Among 12 crystals that contain tin, one with an effective hole mass of 2.166 mₑ (tolerance 0.070 mₑ) is sought. Each candidate is calculated separately, LAK in VASP. From earlier calculations, the band gap of each candidate is known:

```
candidate           band gap (eV)
HfSi2SnO8 (I-4m2)             3.9
HfGe2SnO8 (Cmm2)              2.6
HfTiSn2O8 (C2/m)              2.7
TiSnPb2O6 (Imm2)              3.1
ZrGe2SnO6 (R3m)               2.7
ZnSn2O3 (C2/m)                1.6
Na2WSnO6 (R-3)                3.4
ZnGa2SnN4 (Pm)                0.8
Ti2SnPbO6 (P4mm)              1.3
SiGeSn2O8 (Imm2)              2.7
CsKSn2P2 (P3m1)               1.0
ZrGe2SnO6 (P4/mmm)            1.7
```

Among crystals that contain tin, a larger band gap has mostly gone with a larger effective hole mass in earlier results. The search uses this to pick candidates. Starting with HfTiSn2O8: 1.724 mₑ. To bring the value up, TiSnPb2O6 is chosen for its larger band gap (3.1 eV). Result: 0.714 mₑ. The result for TiSnPb2O6 moved away from the target, against the rule of thumb. Band gap is not all that counts. The search continues. To bring the value up, HfSi2SnO8 is chosen for its larger band gap (3.9 eV). Result: 2.232 mₑ. The result is close enough to 2.166 mₑ, and the search ends with this crystal.